Selecting from crystals of space group F-43m that contain bismuth by Fermi velocity

Using GPAW with PBEsol, we calculate the Fermi velocity of 8 crystals of space group F-43m that contain bismuth, one at a time, until one reaches 7.65 ×10⁵ m/s within 0.20 ×10⁵ m/s. We start from the volume per atom of the candidates, as found in earlier calculations.

```json
[
  {"candidate": "LiPtRhBi", "volume per atom (Å³)": 16.3},
  {"candidate": "AgAu2Bi", "volume per atom (Å³)": 20.0},
  {"candidate": "LiPdRhBi", "volume per atom (Å³)": 16.1},
  {"candidate": "LiNiRhBi", "volume per atom (Å³)": 14.9},
  {"candidate": "Ag2HgBi", "volume per atom (Å³)": 21.6},
  {"candidate": "Cu2AuBi", "volume per atom (Å³)": 17.6},
  {"candidate": "Cu2AgBi", "volume per atom (Å³)": 17.3},
  {"candidate": "LiCuRhBi", "volume per atom (Å³)": 15.8}
]
```

Earlier results for crystals of space group F-43m that contain bismuth show that those with a larger volume per atom mostly have a higher Fermi velocity, which guides our choice among them.

1. The first candidate is LiNiRhBi, with a Fermi velocity of 3.80 ×10⁵ m/s.
2. The value is too low, and Cu2AgBi, having a larger volume per atom of 17.3 Å³, is therefore examined. It gives 7.53 ×10⁵ m/s.

This crystal fits the search, and no further candidates need to be checked.